We are looking for a crystal among 10 crystals of space group R3m whose band gap is 0.52 eV, to within 0.06 eV. Each candidate is calculated with PBE+D3 in Quantum ESPRESSO 7.5, one after the other.

We start from the volume per atom of each candidate, which earlier calculations provide:

<table>
<tr><th>candidate</th><th>volume per atom (Å³)</th></tr>
<tr><td>Hg2TeSe</td><td>32.281</td></tr>
<tr><td>AlInP2</td><td>23.081</td></tr>
<tr><td>Zn2TeSe</td><td>25.487</td></tr>
<tr><td>AlSbP2</td><td>25.527</td></tr>
<tr><td>GaInS2</td><td>24.145</td></tr>
<tr><td>AlGaSbAs</td><td>26.135</td></tr>
<tr><td>Sb2TeSe2</td><td>28.759</td></tr>
<tr><td>GaInSe2</td><td>27.303</td></tr>
<tr><td>Cd2TeSe</td><td>31.702</td></tr>
<tr><td>MgZnO2</td><td>12.062</td></tr>
</table>

Among crystals of space group R3m, a larger volume per atom has mostly gone together with a smaller band gap in earlier results. That trend helps decide which candidate to try next. The search begins with AlGaSbAs, with a band gap of 0.34 eV. The result is below the target, which points to a crystal with a smaller volume per atom. Next is GaInS2 (24.145 Å³), giving 0.89 eV. A linear estimate from the two most recent results gives a volume per atom of about 25.484 Å³. The nearest remaining crystal is Zn2TeSe, with 25.487 Å³, and it gives 0.54 eV. This crystal meets the target within the tolerance, so no further candidates were needed after three runs.